The lattice parameter a of Mg2Zn3O5 (Imm2) as a function of share of Zn replaced by Cd

My aim in this section is to find the share of Zn replaced by Cd at which Mg2Zn3O5 (Imm2) attains a lattice parameter a of 3.405 Å, to within 0.009 Å. The calculations were done with SevenNet-0, using SevenNet. The available data are limited to the settings 0, 33.3, 66.7 and 100 %.

The run at 0 %, with which I began, gives 3.282 Å.

I began at one end of the range of settings, and the result there was too low. All remaining candidates lie on the opposite side, so the second run uses 66.7 %. It gives 3.400 Å. This lies within the tolerance of the target, so I end the search here, after two runs.